A target minimum direct gap among crystals of three elements

Which of 10 crystals of three elements has a minimum direct gap of 3.26 eV, within 0.20 eV? The minimum direct gap is calculated with r2SCAN in GPAW, one candidate at a time. The structures were relaxed with a different method, PBEsol, before these calculations. The known mean atomic masses of the candidates are listed below.

```
candidate	structure	mean atomic mass (u)
K2NaCl3	P-3m1	34.6
YAlO3	Imma	32.8
Na2MoO4	spinel	29.4
Ru4SiGe3	R3	81.3
AlGaO3	C2/m	28.9
ZrSi2O6	C2	27.0
FeTeSe	Pmn2_1	87.5
KPt2S3	R-3m	87.6
Li2HgI4	P-42m	103.2
CdAs2O6	P-31m	39.8
```

Among crystals of three elements, a higher mean atomic mass mostly goes with a smaller minimum direct gap, according to earlier results. The search uses this as a guide. The first calculation, for Li2HgI4, gives 2.05 eV. That is too low, so the next candidate has a lower mean atomic mass: FeTeSe, with 87.5 u. It gives 0.93 eV. The rule of thumb fails for FeTeSe, whose result moved away from the target. The mean atomic mass is only part of the picture. The search goes on. Since the value is too low, CdAs2O6 is chosen next for its lower mean atomic mass, 39.8 u. It gives 3.17 eV. This crystal is the one that was looked for, and the search ends after three runs.